**Locating the biaxial strain in the (001) plane at which PbZrO3 (Amm2) attains a target minimum direct gap**

The question addressed is which biaxial strain in the (001) plane brings the minimum direct gap of PbZrO3 (Amm2) to 2.804 eV, within 0.004 eV. Answers are obtained from PBEsol calculations carried out in GPAW 26.7.0. Calculations are available only at the following settings: 0, +1, +2 and +3 %.

A first calculation is made at +3 % and returns 2.713 eV.

The initial calculation was made at an extreme setting and produced a value below the target. This leaves only settings on one side, and the search proceeds to +2 %, for which the result is 2.747 eV.

A linear estimate from the last two runs places the target near +0.3 %. The closest setting available is 0 %, which yields 2.803 eV.

The result lies within the tolerance, so the search is concluded.